Among 8 crystals of space group P-31m that contain oxygen, the aim is to find one with a lattice parameter a of 5.10 Å, within 0.02 Å, by calculating the lattice parameter a with CHGNet 0.3.0 in the chgnet package for one candidate after another. The following table gives the known mean atomic mass of each candidate.

| candidate | mean atomic mass (u) |
|---|---|
| NiP2O6 | 24 |
| Ti6O | 43 |
| CaSb2O6 | 42 |
| SrSb2O6 | 47 |
| Sn6O | 104 |
| BaSb2O6 | 53 |
| Hf6O | 155 |
| PbSb2O6 | 61 |

Earlier results for crystals of space group P-31m that contain oxygen show that those with a higher mean atomic mass mostly have a larger lattice parameter a, which guides the choice among these candidates.

The first candidate is BaSb2O6, and its lattice parameter a comes out as 5.41 Å. With the result above the target, NiP2O6 is chosen for its lower mean atomic mass of 24 u. It gives 4.50 Å. By a linear estimate from the last two results, the target corresponds to a mean atomic mass of about 43 u. The closest remaining candidate, Ti6O at 43 u, gives 5.10 Å. The crystal thus meets the target within the tolerance, and the search ended.